# Biaxial strain in the (001) plane as a control parameter for the density of BaSrZr2O6 (Amm2)

Calculations at the SevenNet-0 level with SevenNet were used to find the biaxial strain in the (001) plane for which the density of BaSrZr2O6 (Amm2) equals 5.531 g/cm³ to within 0.007 g/cm³. Runs can be performed only at the settings -1, -0.5, 0, +0.5 and +1 %, and no intermediate values are accessible.

At -1 %, a value of 5.593 g/cm³ was obtained. The value obtained so far was too high. Since stretching a crystal usually lowers its density, the search moved to 0 %, which gave 5.527 g/cm³.

This is within the tolerance, and the search was therefore ended. Exactly 5.531 g/cm³ would be reached at approximately -0.061 %, as estimated by interpolation between the runs.